At which biaxial strain in the (001) plane does the minimum direct gap of GaP (zinc blende) reach 2.231 eV, within 0.030 eV? Calculations with HSE06@PBE in GPAW answer this. Before these calculations, all structures had been relaxed with PBE. The available settings are limited to -1.2, 0, +1.2 and +2.4 %.

A first calculation at 0 % yields 2.450 eV. This is too high, and one run does not show which way to go. A second run at -1.2 % gives 2.534 eV. A linear estimate from the last two results puts the target near +3.1 %. The closest setting is +2.4 %, which gives 2.025 eV. By a straight line through the two latest values, the target lies at about +0.9 %. At +1.2 %, the nearest setting, the result is 2.235 eV. This is within the tolerance. The search ends after four runs.

The table below lists all runs described above, in the order in which they were made.

| strain (%) | minimum direct gap (eV) |
|---|---|
| 0 | 2.450 |
| -1.2 | 2.534 |
| 2.4 | 2.025 |
| 1.2 | 2.235 |